**CaTiPb2O6 (P4mm): the biaxial strain in the (001) plane required for a given minimum direct gap**

The biaxial strain in the (001) plane at which the minimum direct gap of CaTiPb2O6 (P4mm) reaches 2.425 eV, within 0.007 eV, was determined by calculations with G0W0@PBE in VASP. All structures used here had first been relaxed with r2SCAN. Calculations are restricted to the settings -0.75, 0, +0.75 and +1.5 %, and no others can be run.

First, a run at 0 % was made, giving 2.468 eV. Too high a value was obtained, and one run does not show which way to go. A second run at +0.75 % gave 2.427 eV. With this result the target of 2.425 eV is reached within the tolerance, and the search was ended after two runs.